Adjusting strain along [010] under uniaxial stress to reach a target density in ZrTiH2 (Pmmm)

For ZrTiH2 (Pmmm), the question is which strain along [010] under uniaxial stress gives a density of 5.065 g/cm³, with a tolerance of 0.004 g/cm³. The runs use SevenNet-0 in SevenNet. Calculations are available only at 0, +1, +2 and +3 %.

The first run, at 0 %, gives 5.119 g/cm³. The value found up to this point is too high. Stretching a crystal usually lowers its density, so the search moves to +2 %, where the result is 5.064 g/cm³. This meets the target of 5.065 g/cm³ within the tolerance, which ends the search.